## Finding the biaxial strain in the (001) plane that sets the strain normal to the plane of In4SbAsP2 (P-4m2)

We look for the biaxial strain in the (001) plane that brings the strain normal to the plane of In4SbAsP2 (P-4m2) to 2.03 %. A deviation of 0.20 % is allowed. The method is GFN1-xTB, in tblite 0.8.0. We can run the calculation at -1.5, -0.75, +0.75 and +1.5 % only.

First run: +0.75 %. Result: -1.04 %. The current value is too low. Physics tells us that a crystal that is stretched in a plane usually gets thinner across it. This points to -0.75 %, which gives 1.03 %. Draw a straight line through the last two results. It meets the target near -1.47 %. So the next run is at -1.5 %, which gives 2.04 %. This is within the tolerance of the target value. We stop here after three runs.